Search among crystals of four elements for a target elastic constant C33

Which of 9 crystals of four elements has an elastic constant C33 of 60.1 GPa, within 10.0 GPa? The elastic constant C33 is calculated with PBE in VASP 6.6.1, one candidate at a time. From previous calculations, the volume per atom of each candidate is as follows.

```
candidate,structure,volume per atom (Å³)
Mg2SiSnO6,R3,10.290
La2AlBiO6,R-3,14.150
AlB2PN2,I-4m2,9.465
Mg2BeCd2Te5,R3m,32.770
MnAlCoCu,P4mm,12.574
TiGe2SnO6,R3m,13.359
Sc3CuTe2S3,P-62m,33.211
Zr2TaNbN4,P-6m2,11.365
Ba2CaWO6,I4/m,15.199
```

In earlier results for crystals of four elements, a lower elastic constant C33 was mostly found together with a larger volume per atom. This steers the choice.

Began with Ba2CaWO6 and got 215.5 GPa. Going to a larger volume per atom because the value is too high: Mg2BeCd2Te5, volume per atom 32.770 Å³, result 71.5 GPa. Result above target. Next candidate Sc3CuTe2S3, whose volume per atom of 33.211 Å³ is larger. It gives 54.7 GPa. This is the crystal sought (target 60.1 GPa). Search stopped after three runs.